Looking through crystals of four elements for a given mean nearest-neighbour distance

Using r2SCAN in VASP, we calculate the mean nearest-neighbour distance of 10 crystals of four elements one by one until a value of 1.71 Å, within 0.05 Å, is found.

The table below gives the mean atomic mass of each candidate, which is known beforehand.

| candidate | mean atomic mass (u) |
|---|---|
| Hf3Si6Ge3N16 (P1) | 40.9 |
| Ga2In3Tl3C6 (Pm) | 83.5 |
| In4SbPN2 (Cm) | 80.0 |
| Cs2Cd2I5Br (I4/mmm) | 120.5 |
| In2CuPSe2 (I-4m2) | 80.4 |
| Y2VPO8 (I-4m2) | 32.3 |
| Al3Ga4P3N4 (Cm) | 36.3 |
| BaSrPb2O6 (Pmma) | 73.5 |
| InGe4Bi3Te10 (Pm) | 128.2 |
| La4MgIn3Ag8 (Pm-3m) | 111.7 |

Earlier results for crystals of four elements show that those with a higher mean atomic mass mostly have a larger mean nearest-neighbour distance. We use this to guide the choice among the candidates.

The first candidate is Hf3Si6Ge3N16. Its mean nearest-neighbour distance is 1.77 Å. This is too high, so the next candidate should have a lower mean atomic mass. We take Al3Ga4P3N4, with a mean atomic mass of 36.3 u, and obtain 2.02 Å. For Al3Ga4P3N4 the value has moved the wrong way, although the mean atomic mass suggested otherwise. This is a reminder that the mean atomic mass is only a rough guide, and the search continues. Since the value is too high, we choose Y2VPO8, which has a lower mean atomic mass of 32.3 u. The calculation yields 1.74 Å. The result agrees with the target within the tolerance, so the search ends with this crystal.